The task in this entry is to find the pressure at which the volume per atom of InAuTeSe (P3m1) comes to 27.42 Å³, with a tolerance of 0.20 Å³. I use PBE in Quantum ESPRESSO. Calculations can be done at 0, 2, 4, 6 and 8 GPa and at no other settings.

At 0 GPa the result is 31.68 Å³. So far the result is too high. It is known that pressure lowers the volume per atom. This points me to 2 GPa, and that run gives 30.23 Å³. The linear estimate through the last two points is 5.9 GPa. Taking the nearest available setting, 6 GPa, I obtain 28.29 Å³. Drawing a straight line through the two latest results, I expect the target at roughly 7.8 GPa. The nearest setting I can use is 8 GPa. It gives 27.50 Å³. This result lies close enough to 27.42 Å³, and the search ends after four runs.